For BaGaAg2 (R-3m), the question was which biaxial strain in the (0001) plane would bring the volume per atom to 26.03 Å³, within 0.02 Å³. Runs with PBEsol in GPAW were made to settle it. Calculations were limited to the settings 0, +0.5, +1 and +1.5 %.

The search started with a run at 0 %, which gave 25.69 Å³. The result so far was too low. Since stretching a crystal usually gives it more volume, the next run used +0.5 %, which gave 25.86 Å³.

Treating the last two results as lying on a straight line gave an estimate of about +1.00 %, so the next run was made at +1 %, yielding 26.02 Å³. This fell within the tolerance, so the search was complete after three runs.